### Selecting from crystals of space group P4/mmm by density

Among 15 crystals of space group P4/mmm, we look for a density of 5.0 g/cm³, give or take 0.3 g/cm³. The candidates are calculated one after another using PET-OMat-S in UPET 0.3.1.

Here are the candidates together with their known mean atomic mass.

```
candidate,mean atomic mass (u)
TaCu2Ru,102.3
CaHfAg2Sn4,113.6
ZrHfCN,73.9
TiNi2W,87.3
FeNiN,42.8
V2FeRu,64.7
RbCu4S3,54.5
LaVSO2,50.8
Mn4Co3Ni,56.9
K2TaSbO6,47.7
TiVFe2,52.6
MnHg3,164.2
CsSnBrCl2,80.5
CdSnTeS,97.7
MgCoO2,28.8
```

Earlier results for crystals of space group P4/mmm show that those with a higher mean atomic mass mostly have a higher density. We use this to guide the choice.

1. We start with FeNiN, whose density comes out as 7.4 g/cm³.
2. Since the result is above the target, we pick a crystal with a lower mean atomic mass, namely MgCoO2 (28.8 u). It gives 4.8 g/cm³.

That matches the target of 5.0 g/cm³, so this is the crystal we were looking for, found after two runs.